The aim of this part of the work was to locate the biaxial strain in the (001) plane for which the minimum direct gap of Al4AsP3 (Amm2) equals 2.176 eV within a tolerance of 0.003 eV. The calculations were carried out with HSE06@PBE in GPAW. All calculations were performed on structures that had previously been relaxed with PBE. Since runs are possible only at -1, 0, +1 and +2 %, the answer is restricted to these values.

Starting at 0 %, we obtain 2.166 eV.

This value is too low, and since a single run does not show in which direction to proceed, a second calculation was performed at −1 %, giving 2.174 eV.

This value lies within the tolerance, so the search was complete after two runs.